Calculations with SIESTA at the BLYP+D3 level are applied to 8 crystals that contain chlorine, one at a time, to find a crystal whose formation energy is -1.3051 eV/atom within 0.1000 eV/atom.

Earlier calculations provide the volume per atom for every candidate, as summarised below.

```
candidate,volume per atom (Å³)
ZnCdCl4 (C2/m),23.1
Cs2Au2I3Cl3 (Fmm2),40.0
MgCdCl4 (C2/m),23.7
Rb2Au2I3Cl3 (Fmm2),38.0
Ca4ClF7 (Pm),15.6
CdHgCl4 (C2/m),25.0
K2Au2I3Cl3 (Fmm2),37.2
Ba4ClF7 (Pm),21.2
```

Earlier results for crystals that contain chlorine show that those with a larger volume per atom mostly have a higher formation energy, and this trend guided the choice of candidates. The first candidate is ZnCdCl4, whose formation energy comes out as -1.4713 eV/atom. Too low a result leads next to MgCdCl4, whose volume per atom of 23.7 Å³ is larger, and the calculation gives -1.9281 eV/atom. With MgCdCl4 the search moves away from the target, which indicates that the volume per atom alone does not decide the outcome. Since the target is undershot, the next candidate is CdHgCl4, whose volume per atom is larger at 25.0 Å³, and it returns -1.2662 eV/atom. The crystal thus satisfies the requirement, and the search concluded after three runs.